Calculations with WC in SIESTA serve to locate the pressure at which TaNbSi2 (R-3m) reaches a Fermi velocity of 5.06 ×10⁵ m/s, within 0.01 ×10⁵ m/s. All calculations start from structures previously relaxed with r2SCAN. Runs are possible at 0, 4, 8 and 12 GPa only, so the answer has to be one of these settings.

The first run, at 0 GPa, gives 4.95 ×10⁵ m/s.

A value below the target came from the very first run, which used an extreme setting. Only the settings on the opposite side are left, and 4 GPa is tried next, giving 5.05 ×10⁵ m/s.

That result lies close enough to 5.06 ×10⁵ m/s, so no further run is needed.